We seek the biaxial strain in the (010) plane at which CoPt3Si3Ge (Pm) has a density of 11.30 g/cm³ (tolerance 0.02 g/cm³). The density is calculated with vdW-DF-cx, using SIESTA 5.4.2. The runs are restricted to -2, -1, 0, +1 and +2 %, and no other settings are available.

We start at 0 % and obtain 11.40 g/cm³.

So far the result is too high, and stretching a crystal usually lowers its density. This points to +1 %, where we obtain 11.31 g/cm³. This is within the tolerance of the target, so the search ends here.